At which pressure does the lattice parameter c of TiVO4 (I-4m2) reach 9.505 Å, within 0.040 Å? Calculations with PBE in CP2K 2026.2 answer this. Only a discrete set of settings can be examined here, namely 0, 4, 8, 12 and 16 GPa.

Starting at 0 GPa, we find 9.591 Å. The value so far is too high. Since pressure usually shortens the lattice parameters, the next setting lies on the side that corrects this, and it is 8 GPa. It gives 9.212 Å. Since the target falls between the results at 0 GPa and 8 GPa, we choose 4 GPa, which lies between them, and obtain 9.404 Å. Between the results for 0 GPa and 4 GPa, which are neighbours among the available settings, lies the target of 9.505 Å. Neither result falls within the tolerance, so no setting satisfies the search. The nearer is 0 GPa, giving 9.591 Å, and a straight line between the two results would reach the target at about 1.8 GPa.